Using the unnamed code with PBE, we determine the share of Ca replaced by Cd at which the static permittivity of CaF2 (fluorite) comes to 9.41, allowing a tolerance of 0.05. Runs are limited to 0, 25, 50, 75 and 100 %, and no intermediate settings are available.

At 75 %, the starting point, the result is 9.62. Because this is above the target and one run cannot show the trend, a second run at 25 % is needed. It yields 9.09. A linear estimate from the last two results places the target near 55 %. We therefore run at 50 %, the closest available setting, and obtain 9.39. The result is within the tolerance of the target value, so no further runs are needed.